Identifying, among sheets that contain selenium, a crystal with the required in-plane Young's modulus

Among 8 sheets that contain selenium, we seek one whose in-plane Young's modulus is 31 N/m within 4 N/m, calculating candidates one by one with optB88-vdW in CP2K.

The table below lists the mean nearest-neighbour distance of each candidate, taken from calculations carried out previously.

```
candidate  mean nearest-neighbour distance (Å)
TaSeS                                   2.5275
MoSeS                                   2.4836
CdSe                                    2.6049
PbSe                                    2.8409
WSeS                                    2.4739
GeSe                                    2.5842
Sb2Se3                                  2.8797
ZrSe2                                   2.7122
```

In earlier results for sheets that contain selenium, the mean nearest-neighbour distances and in-plane Young's moduli have mostly moved in opposite directions, a larger mean nearest-neighbour distance usually meaning a lower in-plane Young's modulus. The selection follows this pattern.

1. We begin with MoSeS, which gives 112 N/m.
2. The value lies above the target, and PbSe, whose mean nearest-neighbour distance of 2.8409 Å is larger, is tried next. The result is 20 N/m.
3. To raise the result, a candidate with a smaller mean nearest-neighbour distance is needed, and CdSe (2.6049 Å) is calculated next, giving 21 N/m.
4. The value lies below the target, and GeSe, whose mean nearest-neighbour distance of 2.5842 Å is smaller, is tried next. The result is 33 N/m.

This is the crystal that was looked for, and no further candidates need be examined.